Calculations with PBE in VASP 6.6.1 were used to find the biaxial strain in the (0001) plane giving MgZnSeS (P3m1) a maximum zone-centre phonon frequency without LO shift of 324.06 cm⁻¹, within 0.60 cm⁻¹. The set of settings was fixed in advance at 0, +1, +2 and +3 %, so runs could be made at these values only.

The run at 0 % came first and gave 332.60 cm⁻¹. After the first run at an extreme setting gave a value that was too high, the search was limited to settings on one side. The result for +2 % was 325.21 cm⁻¹. The right way, but not far enough: a run at +3 %, further along, gave 322.01 cm⁻¹. Neither +2 % nor +3 %, adjacent among the available settings, gave a result within the tolerance, although 324.06 cm⁻¹ lay between their results. Interpolating linearly between the two suggested about +2.4 %. The better result came from +2 %, with 325.21 cm⁻¹.